# Determination of the biaxial strain in the (001) plane that sets the Fermi velocity of PtBi2 (I4/mmm)

The task is to find the biaxial strain in the (001) plane at which the Fermi velocity of PtBi2 (I4/mmm) reaches 8.1 ×10⁵ m/s, within 0.1 ×10⁵ m/s. This is determined by calculations with PBE+D3(BJ) in VASP. Calculations are available only at the following settings: -1, 0, +1 and +2 %.

A first calculation at +1 % yields 7.5 ×10⁵ m/s. The value is too low, and the direction of change is not yet known, so a second run is made at 0 %, giving 7.8 ×10⁵ m/s.

A linear estimate from the last two points puts the target near -1.0 %. The run at -1 %, the closest available setting, gives 8.1 ×10⁵ m/s. The target is reached at -1 % (8.1 ×10⁵ m/s), after three runs.